## Biaxial strain in the (001) plane and the density of SrMn7O12 (Im-3)

At which biaxial strain in the (001) plane does the density of SrMn7O12 (Im-3) reach 5.669 g/cm³, within 0.010 g/cm³? Calculations with PBEsol in VASP answer this. Only the settings -3, -2, -1 and 0 % are available for runs.

At 0 %, the first run yields 5.538 g/cm³. The value so far is too low. It is known that stretching a crystal usually lowers its density. The next run therefore used -2 % and gave 5.670 g/cm³. This meets the target of 5.669 g/cm³ within the tolerance. The search ends after two runs. An interpolation between the runs gives about -1.98 % for exactly 5.669 g/cm³.